At which strain along [001] under uniaxial stress does the volume per atom of InAs (zinc blende) reach 29.652 Å³, within 0.010 Å³? We answer this with calculations using MACE-MPA-0 in MACE 0.3.16. Only the settings -2.4, -1.2, 0, +1.2 and +2.4 % can be used for the runs, so we have to pick from this list.

We start at 0 % and get 29.724 Å³.

The current result is too high. We can use what we know, namely that stretching a crystal usually gives it more volume, to pick −1.2 % as the next setting. It gives 29.651 Å³.

We have hit the target of 29.652 Å³ closely enough, so no more runs are needed. In total the search took two runs.

An interpolation between the runs puts the exact value of 29.652 Å³ at about −1.18 %.